**Which biaxial strain in the (0001) plane gives GaIn3Se4 (P3m1) the wanted mean nearest-neighbour distance**

I looked for the biaxial strain in the (0001) plane that gives GaIn3Se4 (P3m1) a mean nearest-neighbour distance of 2.630 Å, allowing 0.002 Å either way. The calculations use PBE+D3(BJ) in GPAW 26.7.0. The available runs cover -2, -1, 0, +1 and +2 % and nothing in between.

The run at −1 % comes out at 2.603 Å. At this point the value was too low, and it is known that stretching a crystal usually moves its atoms apart. Following that, I tried +1 %, which gave 2.620 Å. Drawing a straight line through the last two results puts the target at about +2.2 %. At +2 %, the nearest setting I can use, the result is 2.629 Å. This result meets the target within the tolerance, and three runs were enough.